The aim is to find the biaxial strain in the (001) plane at which the density of Sr2HfTiO6 (P4/mmm) reaches 6.169 g/cm³, to within 0.020 g/cm³. This is determined from calculations with PBEsol in Quantum ESPRESSO. Calculations are available only at -1.5, 0, +1.5 and +3 %.

The initial calculation, at 0 %, returns 6.448 g/cm³.

At this stage the result is too high. It is known that stretching a crystal usually lowers its density, so the search moved to +3 %, which gave 6.160 g/cm³.

That is close enough to the target of 6.169 g/cm³, and the search stops after two runs.